## Minimum direct gap across crystals that contain fluorine: finding a match to the target

The question is which of 14 crystals that contain fluorine has a minimum direct gap of 8.463 eV, within 0.300 eV. The minimum direct gap is calculated for one candidate at a time with HSE06 in VASP 6.6.1. The crystal structures were relaxed beforehand with PBEsol. Each candidate comes with a known mean atomic mass, listed here.

\begin{tabular}{lr}
\hline
candidate & mean atomic mass (u) \\
\hline
KMgF3 (cubic perovskite) & 24.08 \\
CsSO2F (Pnma) & 43.19 \\
BaIF (P4/nmm) & 94.41 \\
MgF2 (rutile) & 20.77 \\
CsPbF3 (cubic perovskite) & 79.42 \\
KCaF3 (cubic perovskite) & 27.23 \\
BaBrF (P4/nmm) & 78.74 \\
Cs2InBiF6 (Fm-3m) & 70.36 \\
CdHF (half-Heusler) & 44.14 \\
LiF (rock salt) & 12.97 \\
NaF (rock salt) & 20.99 \\
ScF3 (R-3c) & 25.49 \\
BaCuSeF (P4/nmm) & 74.71 \\
Rb2ClF (P4/mmm) & 56.35 \\
\hline
\end{tabular}

Since earlier results for crystals that contain fluorine show that a higher mean atomic mass mostly comes with a smaller minimum direct gap, that relation is used to decide which candidate to try.

Starting with CsPbF3, the calculation gives 3.756 eV. As the result lies below the target, the search continues with KCaF3, where the mean atomic mass is lower at 27.23 u, and obtains 8.553 eV. That matches the target of 8.463 eV, and the search ends after two runs.